We search 11 crystals of space group P-3m1 for one with a mean nearest-neighbour distance of 2.87 Å to within 0.03 Å, running PBEsol calculations in GPAW 26.7.0 one candidate at a time.

The table below gives the known mean atomic mass of each candidate.

| candidate | mean atomic mass (u) |
|---|---|
| FeNiTe2 | 92.4 |
| LaIn2SbO6 | 58.6 |
| CaMg2N2 | 23.3 |
| Ba2ZrTiTe6 | 117.9 |
| SnPb2Se3 | 128.3 |
| MgAl2C2 | 20.5 |
| CoNi2O3 | 37.4 |
| CdPb2SeS2 | 111.7 |
| CaMn2S3 | 41.0 |
| Ti2CN | 30.4 |
| Ta2NbN3 | 82.8 |

Among crystals of space group P-3m1, a higher mean atomic mass has mostly gone with a larger mean nearest-neighbour distance in earlier results, which helps us decide what to try.

The search begins with Ti2CN, which gives 2.11 Å. Since the result is below the target, we pick a crystal with a higher mean atomic mass, namely CdPb2SeS2 (111.7 u). It gives 2.86 Å. That matches the target of 2.87 Å, so this is the crystal we were looking for, found after two runs.